## Finding the biaxial strain in the (11-20) plane that gives Al2GaP3 (P3m1) the wanted mean nearest-neighbour distance

We want to find the biaxial strain in the (11-20) plane at which Al2GaP3 (P3m1) has a mean nearest-neighbour distance of 2.357 Å, give or take 0.002 Å. To find it, we run PET-OMAD-S in UPET. We can only run the calculation at a fixed set of settings, namely -1.5, -1, -0.5 and 0 %.

Our first setting is 0 %, and it gives 2.362 Å.

The value so far is too high. We know that stretching a crystal usually moves its atoms apart, so the next setting should lie on the side that corrects this. That points to -0.5 %, which gives 2.354 Å. Here we run out of settings. The target, 2.357 Å, falls between the results for -0.5 % and 0 %, which sit next to each other in the list, yet both miss the tolerance. The nearest is -0.5 % with 2.354 Å, and a linear estimate between them puts the target at roughly -0.31 %.